Which of 13 crystals of space group Pm has a formation energy of -0.58 eV/atom, within 0.10 eV/atom? Candidates are calculated one by one with SevenNet-0 in SevenNet.

Mean atomic mass is already known for all candidates:

```
candidate,mean atomic mass (u)
Si5GeN8,23.2
GdY3Ga4O12,44.7
ScBiSb2Te4Se2,116.6
Mg7HgTe8,87.0
ScAl2GaO6,26.5
Al3GaSbAs2P,56.7
AlIn3N4,53.4
MgCuO2,30.0
Zr2Sn2Te3SeS4,84.2
K2La2SiC3O12,30.6
Ni8SiGe7,62.9
Al5B3N8,17.5
ScIn3N4,55.7
```

Guide for the selection: in earlier results for crystals of space group Pm, mean atomic masses and formation energies mostly rise together.

Starting with Si5GeN8, the formation energy comes out as -0.97 eV/atom. Result too low. Next candidate K2La2SiC3O12, mean atomic mass 30.6 u, higher than before. Result -2.27 eV/atom. The result for K2La2SiC3O12 moved away from the target, against the rule of thumb. Mean atomic mass is not all that counts. Result too low. Next candidate Zr2Sn2Te3SeS4, mean atomic mass 84.2 u, higher than before. Result -0.77 eV/atom. From a linear estimate, the target lies at a mean atomic mass of about 91.0 u. Mg7HgTe8 has 87.0 u and yields -0.81 eV/atom. Against expectation, Mg7HgTe8 lands further from the target. So mean atomic mass is not the only factor. Result too low. Next candidate ScBiSb2Te4Se2, mean atomic mass 116.6 u, higher than before. Result -0.51 eV/atom. This crystal meets the target within tolerance. The search stops here.